Problem: 11 crystals of space group P4/mmm are candidates for a density of 1.5 g/cm³, within 0.2 g/cm³. We calculate them one by one with PBE in VASP.

Each candidate's mean atomic mass is available from the start:

```
candidate  mean atomic mass (u)
ZrAgW                       128
Ga2GeSe2                     74
Mg3HfCu                      63
Tl2Re                       198
KF                           29
BF                           15
LiF                          13
CsNdBr4                      99
Mg3ZrN2                      32
La2TiF                       86
Ti2OsB2                      62
```

Earlier results for crystals of space group P4/mmm show that a higher mean atomic mass mostly goes with a higher density. This guides the choice.

Candidate 1 is KF, which gives 2.8 g/cm³. The result is above the target, so we move to a lower mean atomic mass and take LiF, at 13 u. Result: 1.5 g/cm³. This crystal meets the tolerance and ends the search.